This section searches for the biaxial strain in the (111) plane that brings the in-plane stress of Si (diamond) to 4.4 GPa, within 0.5 GPa. All runs use modified Tersoff in LAMMPS. The calculations are possible at -2, -1, +1 and +2 % and at no other setting.

The search starts at −2 %, where the result is −5.0 GPa. So far the result is too low. We know that more stretching needs more tensile stress. This points to +1 %, which yields 2.3 GPa. Drawing a straight line through the last two results, we place the target at about +1.9 %. At +2 %, the nearest setting we can use, the result is 4.3 GPa. The search stops here, with three runs in total, because this value matches 4.4 GPa closely enough.